The objective is a density of 5.438 g/cm³ for Cu3PSe4 (Pmn2_1), to within 0.006 g/cm³, by adjusting the biaxial strain in the (100) plane. Each run is an r2SCAN calculation in VASP. Only the following settings can be evaluated: -1, -0.5, 0, +0.5 and +1 %.

An initial run is made at 0 % and gives 5.470 g/cm³.

At this stage the result is too high. It is known that stretching a crystal usually lowers its density. The search therefore moves to +0.5 %, where the value is 5.438 g/cm³. This satisfies the tolerance, and the search is concluded.